# Matching a required density of states near the Fermi level within a set of crystals of space group P-6m2

Among 10 crystals of space group P-6m2, a crystal with a density of states near the Fermi level of 0.868 states/eV per atom, within 0.040 states/eV per atom, was sought. Candidates were calculated one after another using rev-vdW-DF2 in CP2K 2026.2. These calculations started from structures that had already been relaxed with r2SCAN.

The candidates and their known mean atomic mass were as follows.

```
candidate  mean atomic mass (u)
WMoN2                     76.95
MgTiInC                   49.75
NbMoN2                    54.22
MgTaInC                   83.02
Ru9Mo                    100.56
Pt9Mo                    185.17
MgHfInC                   82.41
TaWN2                     98.20
Rh9Mo                    102.21
MgScInC                   49.02
```

In earlier results for crystals of space group P-6m2, a higher density of states near the Fermi level was mostly found where the mean atomic mass was higher. This trend guided the search.

Starting with Pt9Mo, the result was 1.436 states/eV per atom. The value was too high. The search moved to a lower mean atomic mass with Ru9Mo (100.56 u), which gave 0.858 states/eV per atom. The tolerance was met with this crystal, and the search ended.